Choosing the pressure to tune the volume per atom of Sr3Nb2S7 (C2/m)

Using UPET and PET-MAD-S 1.6, we sought the pressure at which the volume per atom of Sr3Nb2S7 (C2/m) comes to 23.06 Å³, with a tolerance of 0.03 Å³. The possible settings are 0, 0.5, 1, 1.5 and 2 GPa, and no others.

Starting at 0 GPa, we obtain 23.72 Å³. So far the result is too high, and pressure lowers the volume per atom. The search therefore moves to 0.5 GPa, with 23.55 Å³. A linear estimate from the last two runs puts the target at about 1.94 GPa, so we run the closest setting, 2 GPa, and get 23.08 Å³. That matches 23.06 Å³ within tolerance, so the search stops here, after three runs.